For LiLaVAs2 (Pmmm), we look for the biaxial strain in the (100) plane that gives a density of states near the Fermi level of 0.57 states/eV per atom (within 0.01 states/eV per atom). Calculations with rSCAN in VASP will tell us. Keep in mind where the structures come from. They were relaxed earlier with PBEsol. Keep in mind that we cannot pick any setting we like. Runs exist for 0, +1.2, +2.4 and +3.6 % and nothing else.

Run one, at 0 %, gives 0.47 states/eV per atom. We started at the extreme setting. The value was too low. So we can only move in one direction, and +1.2 % comes next. It gives 0.50 states/eV per atom. Draw a straight line through the last two runs. It reaches the target at about +4.0 %. The nearest available setting is +3.6 %. It gives 0.57 states/eV per atom. That is within the tolerance, so the search ends.